This section seeks the pressure at which Al2CoNi (P4/mmm) attains a Fermi velocity of 4.11 ×10⁵ m/s, to within 0.01 ×10⁵ m/s, using rSCAN as implemented in VASP 6.6.1. Calculations are available only at 0, 1.5, 3, 4.5 and 6 GPa, so the answer can be given only in terms of these settings.

The first run, at 3 GPa, gives 4.20 ×10⁵ m/s. With the value too high and only one point available, it is unclear which way the setting should move, so a further run is made at 6 GPa, where the result is 4.24 ×10⁵ m/s. Turning back, since the last step went the wrong way, the next run at 0 GPa gives 4.11 ×10⁵ m/s. The result is thus within the tolerance, which concludes the search after three runs.

The runs described above are collected in the table below, in the order in which they were carried out.

```
pressure (GPa)  mean Fermi velocity (×10⁵ m/s)
3                                         4.20
6                                         4.24
0                                         4.11
```